The pressure is varied until the lattice parameter c of Ni2Ir2SiGe3 (Pm) equals 5.9037 Å to within 0.0030 Å. Each run is a calculation with PBEsol in GPAW. The set of admissible settings is restricted to 0, 4, 8, 12 and 16 GPa.

Starting at 8 GPa, the value obtained is 5.8977 Å.

With the value too low, the relation that pressure usually shortens the lattice parameters determines the side on which to continue. The run at 4 GPa returns 5.9120 Å. Since 4 GPa and 8 GPa are neighbours and their results fall on either side of 5.9037 Å without meeting the tolerance, no further setting remains to be tried. Of the two, 8 GPa comes closest, with 5.8977 Å. Interpolating linearly gives an estimate of about 6.3 GPa.